### How the thickness of a film with (11-20) faces sets the density of states near the Fermi level of MoC (WC type)

For MoC (WC type), we look for the thickness of a film with (11-20) faces that brings the density of states near the Fermi level to 0.441 states/eV per atom, allowing a tolerance of 0.006 states/eV per atom. Each run is a PBE calculation in CP2K 2026.2. Calculations can be run only at the settings 5.8, 7.3, 8.7 and 10.2 Å.

A first run at 7.3 Å gives a value of 0.461 states/eV per atom. This is too high, and a single run does not tell us which way to go, so we make a second run at 5.8 Å. It gives 0.564 states/eV per atom. That step moved us away from the target. The next run is therefore at 8.7 Å, on the other side, and gives 0.460 states/eV per atom. That step helped, though not enough, so we continue to 10.2 Å. The result there is 0.440 states/eV per atom. This is within the tolerance, so the search ends here.